**Searching crystals of space group P2_13 that contain silicon for a given volume per atom**

Here is the search for a volume per atom of 14.9 Å³, within 0.2 Å³, among 9 crystals of space group P2_13 that contain silicon. Each candidate was calculated in turn with MACE-MPA-0 in MACE.

The mean atomic mass was already known for every candidate, as listed below.

```json
[
  {"candidate": "OsSi", "mean atomic mass (u)": 109},
  {"candidate": "LaRhSi", "mean atomic mass (u)": 90},
  {"candidate": "IrSi", "mean atomic mass (u)": 110},
  {"candidate": "MnSi", "mean atomic mass (u)": 42},
  {"candidate": "RhSi", "mean atomic mass (u)": 65},
  {"candidate": "PtSiS", "mean atomic mass (u)": 85},
  {"candidate": "CoSi", "mean atomic mass (u)": 44},
  {"candidate": "PtSi", "mean atomic mass (u)": 112},
  {"candidate": "CrSi", "mean atomic mass (u)": 40}
]
```

To choose, I relied on what earlier results show for crystals of space group P2_13 that contain silicon: where the mean atomic mass is higher, the volume per atom is mostly larger too. IrSi came first and gave 13.2 Å³. That is too low, so the next candidate needed a higher mean atomic mass: PtSi, with 112 u. It gave 14.8 Å³. That matches the target of 14.9 Å³, so the search among the crystals ended here after two runs.